# Search among crystals that contain oxygen for a target density

For 10 crystals that contain oxygen, the question is which one has a density of 4.16 g/cm³ within 0.10 g/cm³. Runs use SOGGA11 with VASP, one crystal at a time.

Known values of mean atomic mass for all candidates:

| candidate | structure | mean atomic mass (u) |
|---|---|---|
| BaAl2O4 | P6_322 | 36.47 |
| Hf3SnO8 | P2 | 65.18 |
| CaAlAsO | P6_3mc | 39.50 |
| Ba2Al3GaO8 | P3 | 39.52 |
| CaAlSbO | P6_3mc | 51.20 |
| Ti3SbO2 | P-3m1 | 49.56 |
| CrSbO3 | R3c | 44.35 |
| Sr2TiO4 | I4/mmm | 41.01 |
| GaCuO2 | R-3m | 41.32 |
| BaAlGaO4 | P6_3 | 42.58 |

The candidates are crystals that contain oxygen. Earlier results for crystals that contain oxygen indicate that a higher mean atomic mass mostly comes with a higher density, and this guides which candidate is tried.

The first candidate is Sr2TiO4, with a density of 4.76 g/cm³. The result exceeds the target. Next is BaAl2O4, whose mean atomic mass is lower at 36.47 u, and it gives 3.86 g/cm³. By linear estimate from the last two results, the target lies near a mean atomic mass of 37.98 u. The closest remaining candidate, CaAlAsO at 39.50 u, gives 3.39 g/cm³. CaAlAsO goes against the expected trend and lands further from the target. The mean atomic mass alone does not decide, and the search goes on. The next candidate, Ba2Al3GaO8, has a higher mean atomic mass of 39.52 u and gives 4.09 g/cm³. The search stops here, since this crystal meets the target. Total: four runs.